**Searching among crystals that contain magnesium for a target band gap**

The task is to find, among 9 crystals that contain magnesium, a crystal whose band gap is 2.966 eV to within 0.100 eV. Candidates are computed one by one with r2SCAN+D3(BJ)-ATM in the unnamed plane-wave code.

The following table collects the formation energy of the candidates, as found in earlier calculations.

<table>
<tr><th>candidate</th><th>formation energy (eV/atom)</th></tr>
<tr><td>Mg3ZnSiSnO8 (R3m)</td><td>−2.544</td></tr>
<tr><td>Mg3Zn2O5 (I4/mmm)</td><td>−2.437</td></tr>
<tr><td>MgZrTiO5 (Cmc2_1)</td><td>−3.401</td></tr>
<tr><td>MgZr2O5 (Cmcm)</td><td>−3.527</td></tr>
<tr><td>CaMg2ZnCd2S6 (Cm)</td><td>−1.366</td></tr>
<tr><td>MgZnAl4O8 (F-43m)</td><td>−3.107</td></tr>
<tr><td>Mg2SiGeP4 (I-4)</td><td>−0.462</td></tr>
<tr><td>MgGeN2 (I-42d)</td><td>−0.745</td></tr>
<tr><td>MgSnO2 (P4/nmm)</td><td>−1.965</td></tr>
</table>

For crystals that contain magnesium, previous results suggest that the band gap is mostly smaller where the formation energy is higher. The choice is guided by this.

We calculate MgZrTiO5 first and obtain 3.753 eV. The value exceeds the target, so we turn to a crystal with a higher formation energy. For Mg3Zn2O5, at −2.437 eV/atom, the result is 2.946 eV. This is the crystal we were looking for, and the search ends here.